The task is to find the share of Ti replaced by Hf at which Ti3VO8 (Cm) has a mean nearest-neighbour distance of 1.862 Å. A deviation of 0.005 Å is allowed. Each run uses PET-OMat-S+D3(BJ) in UPET. The calculations can be done only at 0, 33.3, 66.7 and 100 %.

At 100 %, the first run gives 1.943 Å. The first run used the setting at one end of the range, and its result was too high. Only settings on one side of it are left. The next run uses 66.7 %. It gives 1.904 Å.

By a straight line through the last two points, the target lies at about 31 %. We run at 33.3 %, the nearest setting. This gives 1.865 Å. The tolerance is met. The search took three runs in total.